For Au (fcc), the question is which biaxial strain in the (001) plane gives a Fermi velocity of 14.30 ×10⁵ m/s within 0.01 ×10⁵ m/s. Each run is an r2SCAN calculation in VASP 6.6.1. The answer is limited to the computed settings, which are -2.25, -1.5, -0.75 and 0 %.

The search begins at −0.75 % with a result of 14.25 ×10⁵ m/s.
The value is below the target. With one point the direction is unknown, so the next run is at −2.25 %, giving 14.33 ×10⁵ m/s.
By linear estimate from the last two runs, the target lies near −1.69 %. The run at −1.5 %, the closest setting available, gives 14.29 ×10⁵ m/s.
The result lies within the tolerance, and the search stops here.

In the following table, the runs are listed in the order in which they were carried out.

```
strain (%)  mean Fermi velocity (×10⁵ m/s)
−0.75                                14.25
−2.25                                14.33
−1.5                                 14.29
```